Target band gap for TiCd2SnO6 (R3): search over biaxial strain in the (0001) plane

The biaxial strain in the (0001) plane is sought at which TiCd2SnO6 (R3) has a band gap of 2.055 eV, to within 0.010 eV. The band gap is calculated with LDA using SIESTA. The crystal structures had been relaxed beforehand with r2SCAN. Runs can be performed at -1, 0, +1 and +2 %, and at no other setting.

The first run, at 0 %, gives 2.090 eV. The result exceeds the target. To establish the direction, a second run is made at +1 %. It gives 2.018 eV. The target of 2.055 eV falls between the results for 0 % and +1 %, which are neighbouring settings. Both results miss it by more than the tolerance. The nearest is 0 %, which gives 2.090 eV. On a straight line between the two, the target corresponds to roughly +0.5 %.